Exercise: search 15 crystals of space group P3m1 for a volume per atom of 21.231 Å³. The tolerance is 0.600 Å³. We calculate one candidate at a time with PBE in VASP 6.6.1. Each candidate's mean atomic mass is given below. These values are known before the search begins.

```
candidate,mean atomic mass (u)
CaGaGeH,45.86
AlInSb2N4,55.17
In2Au4Pd3Sb3,141.84
NiHgAsBr,103.53
TaNb3Si2C6,48.99
YAl2GaN4,33.58
Al8Sb3As2P3,51.49
Ge2SnTeS2,75.95
V10BC9,31.42
Ta2NbCo8Mo,85.19
HgSiBiN,112.92
Si2GeSn3,80.82
AlGa2Sb2P,73.49
MgCd2Cu3O6,44.65
BaSrReSnO6,62.59
```

Earlier results give us a guide for crystals of space group P3m1. The mean atomic mass and the volume per atom mostly rise together in them. So a higher mean atomic mass points to a larger volume per atom.

Step 1: calculate Si2GeSn3. The result is 28.566 Å³.

This is too high. So we choose a crystal with a lower mean atomic mass: MgCd2Cu3O6, with 44.65 u. It gives 13.131 Å³.

We draw a straight line through the last two results. It reaches the target near a mean atomic mass of 63.63 u. The closest candidate left is BaSrReSnO6 (62.59 u), which gives 21.025 Å³.

That is close enough to 21.231 Å³. This crystal is our answer.